We now use SIESTA and optB88-vdW to find out at what thickness of a hydrogen-capped film with (110) faces the band gap of SiC (zinc blende) comes to 2.64 eV, allowing a tolerance of 0.04 eV. These calculations start from crystal structures that had been relaxed with another method, namely PBE. You cannot pick any setting you like, though. A run can be carried out at 4.6, 6.2, 7.7 and 9.3 Å only.

Starting at 7.7 Å, we obtain 2.24 eV. This is below the target. To see which way to move, we need a second run, so we try 4.6 Å and get 2.89 eV.

The target lies between the results at 4.6 Å and 7.7 Å, so we try 6.2 Å, which lies between them. It gives 2.64 eV. That is close enough to the target of 2.64 eV, and we can stop.